At which pressure does the mean nearest-neighbour distance of SrPd2As2 (I4/mmm) come to 2.6799 Å, within 0.0040 Å? This question is answered here with PET-MAD-S 1.6 calculations in UPET. Only the settings 0, 2, 4 and 8 GPa were available for the runs.

At 0 GPa, the first calculation gives 2.7087 Å. It is known that pressure usually brings the atoms closer together. As the current value was too high, this pointed towards 4 GPa, and that run returned 2.6590 Å.

Drawing a straight line through the last two results, the target would be reached at about 2.3 GPa. The closest setting available is 2 GPa, and it gives 2.6817 Å. Since this result lies within the tolerance, the search was complete after three runs.